For YCuSO (Pmm2), the mean nearest-neighbour distance depends on the biaxial strain in the (001) plane. Using PBEsol in Quantum ESPRESSO, we search for the biaxial strain in the (001) plane that gives 2.180 Å, within 0.002 Å. Consider only 0, +0.8, +1.6 and +2.4 %, since runs at any other setting are not possible here.

At 0 %, the calculation yields 2.157 Å. With the value too low, the next setting is chosen on the side indicated by the fact that stretching a crystal usually moves its atoms apart. This is +1.6 %, and the result is 2.181 Å. This meets the target of 2.180 Å within the tolerance. The search ends after two runs.